This section concerns the strain along [111] under uniaxial stress needed for the density of InP (zinc blende) to reach 4.751 g/cm³, within a tolerance of 0.004 g/cm³. I ran Vashishta calculations in LAMMPS 22 Jul 2025 at successive settings. Calculations can be carried out only at the following settings: -2, -1, 0, +1 and +2 %.

The initial calculation at 0 % resulted in 4.792 g/cm³.

The value obtained so far was too high. Since stretching a crystal usually lowers its density, I chose +1 % as the next setting, which gave 4.770 g/cm³.

A straight line through the last two runs reaches the target at about +1.9 %. The nearest available setting is +2 %, which gave 4.749 g/cm³.

This is close enough to 4.751 g/cm³ to fall within the tolerance, so no further runs were needed.

The table below lists all the runs described above in the order in which I carried them out.

| strain (%) | density (g/cm³) |
|---|---|
| 0 | 4.792 |
| 1 | 4.770 |
| 2 | 4.749 |